**Tuning the band gap of Si (P6_3/mmc) by thickness of a hydrogen-capped film with (0001) faces**

The aim is to find the thickness of a hydrogen-capped film with (0001) faces at which Si (P6_3/mmc) has a band gap of 0.525 eV to within 0.030 eV. Each run is a PBEsol calculation in Quantum ESPRESSO. Only 6.3, 9.5, 12.6 and 15.8 Å can be used as settings for the runs.

At 9.5 Å, the first calculation yields 0.762 eV. This is too high, and one run does not show which way to go. A second run at 15.8 Å gives 0.519 eV. The tolerance is met, and the search concludes.